Finding the isotropic strain that gives BeS (zinc blende) the wanted pressure

We're searching for the isotropic strain that gives BeS (zinc blende) a pressure of −6.5 GPa, plus or minus 0.3 GPa, by running r2SCAN in the unnamed plane-wave code at several settings. Runs exist for +0.5, +1, +1.5, +2, +2.5 and +3 %. Those are the only settings we can pick from.

The first run, at +3 %, gives −7.3 GPa. The value so far is too low. We know that compressing the lattice raises the pressure, so the next setting should lie on the side that corrects this. That points to +1.5 %, which gives −4.0 GPa.

A linear estimate from the last two points puts the target near +2.64 %. So we go to +2.5 %, the closest available setting, and get −6.3 GPa. That meets the target of −6.5 GPa within the tolerance. The search took three runs in total.